For SnAsSe3 (single layer), the question is which strain along the line at right angles to a shortest lattice vector under uniaxial stress gives a mean nearest-neighbour distance of 2.4817 Å, within 0.0008 Å. Calculations with PBEsol, run in VASP, are used to answer it. The runs were limited to 0, +1.2, +2.4 and +4.8 %, and any answer has to be chosen from among these settings.

The search starts at 0 %, and the value there is 2.4875 Å.

The search began at one boundary of the settings, where the value proved too high. Moving to the only side left, it tries +1.2 % and finds 2.4834 Å.

The value came closer to the target but did not reach it, so the next run is at +2.4 %, further along. The result is 2.4794 Å.

Between +1.2 % and +2.4 %, two adjacent settings, the computed value passes 2.4817 Å, but neither result is within the tolerance. +1.2 % is the closer one, with 2.4834 Å. Interpolating linearly, the target would be reached at about +1.7 %.